In this section I try to find which of 13 crystals that contain germanium has a density of 5.53 g/cm³ to within 0.10 g/cm³, calculating the density of one candidate after another with rev-vdW-DF2 in VASP 6.6.1. For each candidate, the mean atomic mass is already known, as shown in the table below.

| candidate | structure | mean atomic mass (u) |
|---|---|---|
| ScGe2SbO5 | P3m1 | 43.6 |
| GeBi2Sb2Te7 | P-3m1 | 135.6 |
| Si2GeC | Pmm2 | 35.2 |
| GeSnSb4Te2S6 | Cm | 80.4 |
| Zr2Si6Ge3C5 | P3m1 | 39.3 |
| ZnGe2O3 | P4mm | 43.1 |
| Cu2Ge2TeSe3 | Pm | 79.6 |
| CdGe2Br6 | P-3m1 | 81.9 |
| Si3GeP4Br4 | C2 | 50.0 |
| Lu2Ge2Te5 | P-3m1 | 125.9 |
| Ta4Ge3Pb4C5 | P3m1 | 114.4 |
| GeI4 | P-43m | 116.0 |
| GeSnO2 | Cm | 55.8 |

For crystals that contain germanium, earlier results indicate that a higher mean atomic mass usually goes together with a higher density. This helped in deciding which candidate to try.

The search begins with Ta4Ge3Pb4C5, for which the calculation gives 9.59 g/cm³. The value is above the target, so the search moves to a candidate with a lower mean atomic mass. This is Si2GeC, whose mean atomic mass is 35.2 u, and it gives 3.70 g/cm³. A linear estimate from the last two results places the target near a mean atomic mass of 59.8 u. Among the candidates left, GeSnO2 is closest at 55.8 u, and its result is 5.60 g/cm³. Since this result lies within the tolerance, this crystal is the one being looked for, and the search was complete after three runs.